This record asks which of 11 crystals of the CdI2 type has a Fermi velocity of 4.012 ×10⁵ m/s, to within 0.100 ×10⁵ m/s. The Fermi velocity is calculated for one candidate at a time with MS2 in GPAW. The crystal structures had been relaxed beforehand with PBE+D3(BJ), not with the method used for these calculations.

The mean atomic mass of each candidate is already known and is listed below.

| candidate | mean atomic mass (u) |
|---|---|
| TaSe2 | 112.96 |
| TiTe2 | 101.02 |
| GeSe2 | 76.86 |
| MoS2 | 53.36 |
| HfTe2 | 144.56 |
| TiSe2 | 68.60 |
| VTe2 | 102.05 |
| NbS2 | 52.34 |
| IrTe2 | 149.14 |
| VS2 | 38.35 |
| PtSe2 | 117.67 |

Earlier work on crystals of the CdI2 type suggests that their mean atomic masses and Fermi velocities mostly rise together, a higher mean atomic mass going with a higher Fermi velocity. That guided the selection here.

The first candidate is TiTe2, with a Fermi velocity of 4.899 ×10⁵ m/s. With the result too high, the next choice is TiSe2, which has a lower mean atomic mass (68.60 u). The calculation gives 3.980 ×10⁵ m/s. As this is close enough to the target of 4.012 ×10⁵ m/s, no further crystals were examined.